# A wanted minimum direct gap for SiO2 (rutile): finding the right thickness of a film with (001) faces

Here it is shown how the thickness of a film with (001) faces can be found at which the minimum direct gap of SiO2 (rutile) equals 2.450 eV to within 0.001 eV. Each run is a calculation with PBE in the unnamed plane-wave code. Runs are restricted to a fixed set of settings, namely 4, 8.1, 12.1 and 16.2 Å.

At 8.1 Å, the first run gives 2.433 eV.
Here the result lies too low. To find out which way to go, a second run is needed, and it is made at 4 Å. A value of 2.208 eV is obtained.
The result is further from the target than before, which shows that the wrong direction was chosen. A run at 16.2 Å, on the other side, gives 2.450 eV.
The target is therefore met within the tolerance, and the search ends here after three runs.